For BaSr2Hf4PbO12 (I4/mmm), the question was at which pressure its minimum direct gap would equal 3.85 eV, to within 0.01 eV. Runs with PBE in VASP were made to answer it. Runs were possible at 0, 5, 10 and 15 GPa and at no intermediate or further settings.

The first value obtained, at 0 GPa, was 3.73 eV.

At the outermost setting the value was too low. This left the settings on one side only, and of these 10 GPa was taken next. It gave 3.92 eV.

A linear estimate from the last two runs put the target at about 6.3 GPa, so the next run was made at the nearest available setting, 5 GPa. It gave 3.84 eV.

This met the target within the tolerance, which concluded the search.

The table below collects every run from this section, in the order in which they were performed.

| pressure (GPa) | minimum direct gap (eV) |
|---|---|
| 0 | 3.73 |
| 10 | 3.92 |
| 5 | 3.84 |